We look for the biaxial strain in the (110) plane at which KNbO3 (P4mm) has a volume per atom of 12.967 Å³. A difference of 0.030 Å³ is allowed. The runs use PBEsol in VASP. The choice is limited to -2, -1, 0, +1 and +2 %. A run at a setting in between is not possible.

The first setting is 0 %. It gives 12.800 Å³. The last run gives a value that is too low. The next setting follows from the fact that stretching a crystal usually gives it more volume. It is +2 %, and it gives 13.147 Å³. By a straight line through the last two runs, the target lies near +1.0 %. The nearest setting is +1 %. It yields 12.972 Å³. This is close enough to 12.967 Å³. The search ends after three runs.